**Tuning the volume per atom of YNbO4 (P2_1) through the biaxial strain in the (001) plane**

To find the biaxial strain in the (001) plane that brings the volume per atom of YNbO4 (P2_1) to 11.846 Å³ within 0.020 Å³, a series of TPSS calculations was run in VASP. Calculations are, however, available only at -3, -2, -1 and 0 %, so the answer must be drawn from these settings alone.

The calculation at 0 % returns 12.217 Å³. It is known that stretching a crystal usually gives it more volume. As the result obtained so far is too high, the search moves accordingly to −2 %, where the value is 11.962 Å³. A linear estimate from the last two points places the target near −2.9 %, so the next run is at −3 %, the closest setting available. It gives 11.836 Å³. This falls within the tolerance, and the search concludes after three runs.